At what strain along [001] under uniaxial stress does the uniaxial stress of PbGeO3 (cubic perovskite) come to 2.02 GPa, within 0.50 GPa? This is answered by calculations with PBEsol+D3, carried out in GPAW. The data set contains runs for -2, -1, +1 and +2 %, and for no other settings.

A first run is made at -1 %. It gives -2.42 GPa. The current value is too low, and more stretching needs more tensile stress. The search therefore moves to +2 %, which gives 4.34 GPa.

Following a straight line through the two most recent runs, the target would be met at roughly +1.0 %. At +1 %, the nearest setting, the result is 2.24 GPa. That lies close enough to the target of 2.02 GPa, so no further runs are needed.